Finding the biaxial strain in the (100) plane that gives WMo (Pmmm) a chosen volume per atom

The volume per atom of WMo (Pmmm) is to be brought to 15.563 Å³, within 0.040 Å³, by choosing the biaxial strain in the (100) plane. EAM calculations in LAMMPS are used. Runs can be made at -4.5, -3, -1.5 and 0 % only.

The search starts at −3 %. This gives 15.326 Å³. So far the value was too low. The search moved to 0 % because stretching a crystal usually gives it more volume. This run gave 15.874 Å³. By a linear estimate, the target lies at about −1.7 %. The run is made at −1.5 %, the nearest possible setting. It yields 15.590 Å³. This is close enough to the target. The search took three runs in all.